The aim of this series of runs is to find the share of F replaced by Cl at which the mean nearest-neighbour distance of AlF3 (ReO3 type) reaches 1.871 Å, within 0.030 Å. Each run is a PBEsol calculation in VASP. Runs can be carried out at 0, 16.7, 50, 83.3 and 100 % and at no other settings.

At 83.3 %, the starting point, the calculation yields 2.145 Å. The value is above the target. Since one run alone does not tell in which direction to go, a second one follows at 100 %, giving 2.319 Å.

From a straight line through the previous two points, the target should lie at about 57 %. The run at 50 %, the closest setting available, returns 2.004 Å. A straight line through the last two runs reaches the target at about 29 %. The nearest available setting is 16.7 %, and the run there gives 1.876 Å. That result lies close enough to the target of 1.871 Å, and no further runs were needed.

The following table records each of the runs described above, kept in the order in which they were made.

\begin{tabular}{lr}
\hline
share replaced (\%) & mean nearest-neighbour distance (Å) \\
\hline
83.3 & 2.145 \\
100 & 2.319 \\
50 & 2.004 \\
16.7 & 1.876 \\
\hline
\end{tabular}